Matching a set refractive index within a group of crystals that contain oxygen

Task: find which of 8 crystals that contain oxygen has a refractive index of 1.95 within 0.01, calculating the refractive index with PBEsol in VASP for one candidate at a time.

The table lists the minimum direct gap of every candidate, as known from earlier calculations.

| candidate | minimum direct gap (eV) |
|---|---|
| Sr2TiSnO6 (I4/m) | 3.06 |
| MgIn4CdO8 (F-43m) | 1.45 |
| NbBiO4 (P2/c) | 2.22 |
| Ca2TaGaO6 (I4/m) | 4.33 |
| Sr2TaAlO6 (R-3) | 3.59 |
| Zr2SiGeO8 (I-4m2) | 4.86 |
| SiO2 (P4_2/mnm) | 5.32 |
| ScInSi2O7 (C2) | 3.59 |

For crystals that contain oxygen, earlier results link a larger minimum direct gap mostly to a lower refractive index. The next candidate is picked accordingly. The first run, for SiO2, gives 1.86. Too low, hence Ca2TaGaO6, with minimum direct gap 4.33 eV, which is smaller. It gives 2.14. By a straight line through the last two results, the target lies at a minimum direct gap of about 5.00 eV, so Zr2SiGeO8 (4.86 eV) is next: 2.08. The search closes without a find. Between 4.86 eV and 5.32 eV, where the results and the guiding rule put the minimum direct gap of the wanted crystal, there is no untried candidate. Of all results, the one for SiO2 came closest, at 1.86.